# Young's modulus across crystals that contain nitrogen

This entry looks for a Young's modulus of 184.94 GPa, to within 8.00 GPa, among 12 crystals that contain nitrogen, calculating one candidate at a time with PET-OMAD-S in UPET 0.3.1. From earlier runs, the formation energy of each candidate is as follows.

```
candidate	formation energy (eV/atom)
Zr3HfN4 (Pm-3m)	-1.97
Ti2Nb2MoN5 (Cm)	-1.32
Al2GaSb2N (Imm2)	-0.20
AlGa2BN4 (Cm)	-0.79
Zr3HfN4 (P-3m1)	-1.93
YSc2In2N5 (Amm2)	-1.08
YSc2AlN4 (P1)	-1.70
Al2Ga4AsP2N3 (C2)	-0.48
LaIn2N3 (P-3m1)	-0.29
NaSiGeN3 (Cm)	-0.75
Ti2WMoCN (Imm2)	-0.72
TaNbCN (R-3m)	-0.97
```

Guiding the choice: in earlier results for crystals that contain nitrogen, those with a higher formation energy mostly had a lower Young's modulus.

First candidate: Al2GaSb2N, with a Young's modulus of 92.67 GPa.

With the value too low, AlGa2BN4 comes next for its lower formation energy of -0.79 eV/atom, and it gives 179.75 GPa.

That matches the target within tolerance, and the search ends with this crystal.